Picking a crystal by its electron affinity from single layers

Here we have 9 single layers, and we look for one with an electron affinity of 4.59 eV, within 0.10 eV. The electron affinity is calculated for one candidate at a time with PBE+D3 in SIESTA. Before we start, it helps to look at the band gap of each candidate. These values come from earlier calculations:

```
candidate     band gap (eV)
Bi2Sb2Te3Se3            0.8
MgCdI4                  2.4
MgCdCl4                 4.3
Sb2TeSe2                0.8
Sb2Se3                  0.8
MgH2O2                  4.0
BP                      0.9
AlB3N4                  4.4
MgCdBr4                 3.6
```

Earlier results tell us something useful about single layers: when the band gap is larger, the electron affinity is mostly smaller. This guides which candidate we pick.

Our first candidate, BP, gives 4.18 eV. That is too low, so next we try a crystal with a smaller band gap: Bi2Sb2Te3Se3, whose band gap is 0.8 eV. It gives 4.57 eV. This crystal meets the target of 4.59 eV, so no more candidates need to be checked. In total the search took two runs.